## Selection of a crystal by effective hole mass from crystals of three elements

The aim is to find which of 10 crystals of three elements has an effective hole mass of 2.50 mₑ, within 0.09 mₑ. The effective hole mass is calculated with PBEsol in VASP 6.6.1, one candidate at a time.

Earlier calculations provide the band gaps below for the candidates.

```json
[
  {"candidate": "K7LiS4 (P-43m)", "band gap (eV)": 2.3},
  {"candidate": "AlIn5P6 (Cm)", "band gap (eV)": 0.9},
  {"candidate": "AlB4N5 (R3m)", "band gap (eV)": 2.6},
  {"candidate": "Zr3HfO8 (Pm)", "band gap (eV)": 4.3},
  {"candidate": "Mg2TiO4 (P-3m1)", "band gap (eV)": 4.4},
  {"candidate": "AlB2As3 (Imm2)", "band gap (eV)": 0.3},
  {"candidate": "LaAuSe2 (Pnnm)", "band gap (eV)": 1.3},
  {"candidate": "Ga7As3P4 (R3m)", "band gap (eV)": 0.9},
  {"candidate": "BaSr3Cl8 (Pm-3m)", "band gap (eV)": 5.2},
  {"candidate": "La2AsN (P3m1)", "band gap (eV)": 0.7}
]
```

In crystals of three elements, earlier results link a larger band gap mostly to a larger effective hole mass. This trend guides which candidate comes next.

The first candidate is Zr3HfO8, with an effective hole mass of 2.28 mₑ.

Too low, so we move to a larger band gap: Mg2TiO4, with 4.4 eV, gives 2.51 mₑ.

The result is within tolerance, and the search ends with this crystal after two runs.